Search for a wanted maximum zone-centre phonon frequency without LO shift among crystals that contain tungsten

Which of 11 crystals that contain tungsten has a maximum zone-centre phonon frequency without LO shift of 1012 cm⁻¹, within 30 cm⁻¹? To answer this, the maximum zone-centre phonon frequency without LO shift is calculated with vdW-DF-cx in SIESTA for one candidate after another.

Earlier calculations give the mean nearest-neighbour distance of each candidate, as listed below.

\begin{tabular}{lrr}
\hline
candidate & structure & mean nearest-neighbour distance (Å) \\
\hline
CrWSe2S2 & P3m1 & 2.41 \\
InWO4 & Cmmm & 1.99 \\
WO3 & P6/mmm & 1.91 \\
WMoN2 & Pmm2 & 2.17 \\
WSe2 & P6\_3/mmc & 2.56 \\
WO3 & ReO3 type & 1.91 \\
WSnO5 & I4mm & 1.86 \\
WS3 & P6/mmm & 2.34 \\
HfW3C2 & P6\_3/mmc & 2.28 \\
WMoO6 & P4mm & 1.83 \\
WMo & Cmme & 2.73 \\
\hline
\end{tabular}

Among crystals that contain tungsten, a larger mean nearest-neighbour distance has mostly gone together with a lower maximum zone-centre phonon frequency without LO shift in earlier results, and the search uses this to choose the next candidate. We start with WMoN2, which gives 588 cm⁻¹. Since the value is too low, the next choice is WMoO6, with a smaller mean nearest-neighbour distance of 1.83 Å. The result is 1009 cm⁻¹. That value is close enough to 1012 cm⁻¹, so this crystal is the one sought, found after two runs.